# Adjusting the surface energy of TaVO5 (P2_1/m) by thickness of a film with (010) faces

The aim is to find the thickness of a film with (010) faces at which the surface energy of TaVO5 (P2_1/m) reaches 0.54 J/m², within 0.01 J/m². This is determined by calculations with PBEsol in Quantum ESPRESSO 7.5. The set of admissible settings is restricted to 3.7, 5.6, 7.4 and 9.3 Å.

An initial calculation at 9.3 Å yields 0.73 J/m². At the extreme setting used first, the computed value is too high. The remaining settings lie on a single side, and 5.6 Å is taken next. It gives 0.57 J/m².

Since the previous step moved toward the target without reaching it, the setting is advanced to 3.7 Å, where the result is 0.54 J/m². The deviation from 0.54 J/m² is within the tolerance. The search is therefore complete after three runs.